## Dependence of the lattice thermal conductivity at 300 K of BN (zinc blende) on pressure

Calculations with PBEsol in VASP are used to find the pressure that gives BN (zinc blende) a lattice thermal conductivity at 300 K of 1094.56 W/(m K), with a tolerance of 10.00 W/(m K). Runs are available at 0, 4, 8 and 16 GPa and at no intermediate or further settings.

The first calculation is done at 0 GPa and gives 888.28 W/(m K). With the first run at the edge of the range giving too low a value, the search could only move in one direction. 4 GPa was therefore used next and gave 939.94 W/(m K). A linear estimate based on the last two runs gives 16.0 GPa. This is rounded to the nearest available setting, 16 GPa, which gives 1095.35 W/(m K). This is sufficiently close to the target of 1094.56 W/(m K), so the search ends after three runs.